We looked for the biaxial strain in the (0001) plane at which the density of CeH3C3O6 (R3m) comes to 3.276 g/cm³, allowing a tolerance of 0.008 g/cm³. Each run used MACE-MPA-0 in MACE. Bear in mind that we can only look at -2, -1, 0, +1 and +2 %, since those are the settings for which runs can be done here.

The first run, at +2 %, gives 3.230 g/cm³. The value so far is too low. Since stretching a crystal usually lowers its density, the next setting to try is 0 %, which gives 3.314 g/cm³. A straight-line estimate through the last two runs lands at about +0.9 %. Since +1 % is the nearest available setting, that was run next, giving 3.272 g/cm³. That is close enough to the target of 3.276 g/cm³, and the search ends.